To identify which of 11 films that contain ruthenium reaches a surface energy of 1.03 J/m² within 0.08 J/m², the surface energy is calculated candidate by candidate with SevenNet-l3i5 as implemented in SevenNet 0.13.0. The following table lists the candidates together with their mean nearest-neighbour distance, taken from earlier calculations.

```
candidate,crystal structure,film,mean nearest-neighbour distance (Å)
CoRu2Sn(110),Heusler,4.4 Å,2.61
HfTiCuRu(110),P4mm,4.4 Å,2.53
IrRu(11-20),R-3m,6.7 Å,2.62
TiRuO4(100),Cmmm,9.7 Å,1.93
PtRu2(110),C2/m,7.8 Å,2.56
RuWO4(010),Cmmm,10.3 Å,1.98
RuMo(11-20),WC type,5.5 Å,2.58
CoRuSi2Sb2(11-20),R3m,6.2 Å,2.41
Ta2RuRe(110),Heusler,6.8 Å,2.67
CoIrRu2(100),I4/mmm,7.4 Å,2.61
NiRuSi4(101),P4/mmm,12.8 Å,2.33
```

The choice of candidates was guided by earlier results for films that contain ruthenium, according to which those with a larger mean nearest-neighbour distance mostly show a higher surface energy.

1. For CoIrRu2(100), the first crystal calculated, the surface energy comes out as 2.85 J/m².
2. To lower the result, a crystal with a smaller mean nearest-neighbour distance is selected: RuWO4(010) (1.98 Å). Its calculation yields 0.80 J/m².
3. To raise the result, a crystal with a larger mean nearest-neighbour distance is selected: NiRuSi4(101) (2.33 Å). Its calculation yields 1.06 J/m².

This crystal meets the target within the tolerance and is thus the one being looked for.